Using PET-MAD-S 1.6 in UPET 0.3.1, we look for the strain along [110] under uniaxial stress that gives InCuSe2 (I-42d) a uniaxial stress of 0.8 GPa, within 0.1 GPa. For this question the available settings are -1.6, -0.8, +0.8 and +1.6 %, and the answer must be drawn from among them.

The first run, at +0.8 %, gives 0.4 GPa. The value so far is too low. Since more stretching needs more tensile stress, the next setting lies on the side that corrects this, and it is +1.6 %. It gives 0.9 GPa. The result meets the target of 0.8 GPa within the tolerance, which ends the search after two runs. For completeness, interpolation between the runs gives about +1.440 % for exactly 0.8 GPa.